The question is at which pressure the refractive index of K4NaCl5 (I4/m) equals 1.61, to within 0.01. It is answered by PBE calculations carried out in VASP. Runs are available only at the following settings: 0, 2, 4 and 8 GPa.

Run 1, at 0 GPa: 1.52.

The first run used a setting at one end of the available range and gave a value below the target. Only settings on one side remain. The next run uses 4 GPa and gives 1.58.

The last step went in the right direction but not far enough. The next run is at 8 GPa, further on, and gives 1.61.

This is within the tolerance, and the search ends.

Runs, in chronological order:

```
pressure (GPa)  long-wavelength refractive index
0                                           1.52
4                                           1.58
8                                           1.61
```